Target: a band gap of 5.47 eV for SiO2 (rutile), within 0.02 eV. Parameter: strain along [001] under uniaxial stress. Method: LDA in FLEUR MaX-R8.1. The input structures were relaxed with PBEsol prior to this work. Only the settings -3, -2, -1 and 0 % can be run.

The first run, at -3 %, gives 5.72 eV. Run 1 was made at an extreme setting. Its result exceeds the target, which leaves the settings on one side as the only candidates. -2 % follows and yields 5.60 eV. A linear estimate from the last two points puts the target near -0.9 %. The run at -1 %, the closest available setting, gives 5.48 eV. This is within the tolerance, and the search ends.

The runs described above are listed below in the order in which they were performed.

| strain (%) | band gap (eV) |
|---|---|
| -3 | 5.72 |
| -2 | 5.60 |
| -1 | 5.48 |